I search 8 crystals of four elements for a minimum direct gap of 2.92 eV ± 0.10 eV, calculating one candidate after another with PBEsol in GPAW. The table below lists the volume per atom of every candidate, taken from earlier calculations.

<table>
<tr><th>candidate</th><th>structure</th><th>volume per atom (Å³)</th></tr>
<tr><td>MgZn2Pb3Te6</td><td>P3m1</td><td>36.0</td></tr>
<tr><td>Sr2TaAlO6</td><td>C2/m</td><td>11.8</td></tr>
<tr><td>GaTlTeSe</td><td>Fmmm</td><td>27.5</td></tr>
<tr><td>Mg3Zn5SeS7</td><td>P3m1</td><td>20.8</td></tr>
<tr><td>LiInSeS</td><td>I2_12_12_1</td><td>24.1</td></tr>
<tr><td>CsRbGe2I6</td><td>P4/mmm</td><td>40.3</td></tr>
<tr><td>Sc2TaNbO8</td><td>Immm</td><td>11.8</td></tr>
<tr><td>Ba2CaWO6</td><td>I4/m</td><td>14.7</td></tr>
</table>

Among crystals of four elements, a larger volume per atom has mostly gone with a smaller minimum direct gap in earlier results. This guides which candidate I try next. I start with CsRbGe2I6, which gives 0.31 eV. Below the target, so the next candidate should have a smaller volume per atom. Ba2CaWO6, at 14.7 Å³, gives 2.93 eV. This crystal fits the requirement. Search complete.